## Looking through crystals that contain yttrium for a given elastic constant C13

Among 10 crystals that contain yttrium, which one reaches an elastic constant C13 of 146 GPa within 4 GPa? The elastic constant C13 is calculated for a single candidate at a time, using PBEsol in the unnamed plane-wave code. From earlier calculations, the mean nearest-neighbour distance of each candidate is already known, and the table below lists these values.

```
candidate,structure,mean nearest-neighbour distance (Å)
Y2ScAlO6,P-6m2,2.0068
Y4ScAs5,I4/m,2.8018
Y6O,P-31m,2.4104
YInCO,P6_3mc,2.2150
Y2ScAlN4,R3m,2.2677
Y2CdSiO6,R-3,1.9302
Y4InN5,R-3m,2.4012
LaYAl2O6,P-3m1,1.9434
PaYO4,I4_1/amd,2.2877
YAl4N5,I4/mmm,1.9768
```

Earlier results for crystals that contain yttrium show that those with a larger mean nearest-neighbour distance mostly have a lower elastic constant C13, and we use this to guide the choice.

We start with Y6O, which gives 30 GPa.

The result is below the target, so we pick a crystal with a smaller mean nearest-neighbour distance. LaYAl2O6, at 1.9434 Å, gives 146 GPa.

Its value matches the target of 146 GPa within the tolerance, so this is the crystal the search was meant to find.